The task is to find the strain along [0001] under uniaxial stress at which the maximum zone-centre phonon frequency without LO shift of BN (wurtzite) reaches 1154.6 cm⁻¹, within 2.0 cm⁻¹. Calculations with r2SCAN in the unnamed plane-wave code answer it. Only -3, -1.5, 0, +1.5 and +3 % can be used. Other settings are not available for runs.

A first calculation at 0 % gives 1144.8 cm⁻¹. The value is below the target. One run does not show which way to go. So a second run is made at -3 %, giving 1169.0 cm⁻¹.

A straight line through the last two runs reaches the target at about -1.2 %. The nearest available setting is -1.5 %. It gives 1156.0 cm⁻¹. The target is met. The search ends here, after three runs.